Using GLLB-SC in GPAW, we search for the biaxial strain in the (0001) plane at which the band gap of BaTiO3 (R3m) equals 4.257 eV within 0.020 eV. The crystal structures were relaxed beforehand with PBEsol. At present, runs can be done only at -3, -1.5, 0, +1.5 and +3 %.

Starting at +1.5 % gives 4.479 eV.
The value is too high, but a single run cannot tell which way to move. At 0 % we get 4.386 eV.
The last two runs, joined by a straight line, point to about -2.1 %. The nearest setting available is -1.5 %, which gives 4.243 eV.
This is within tolerance of the target, so the search ends.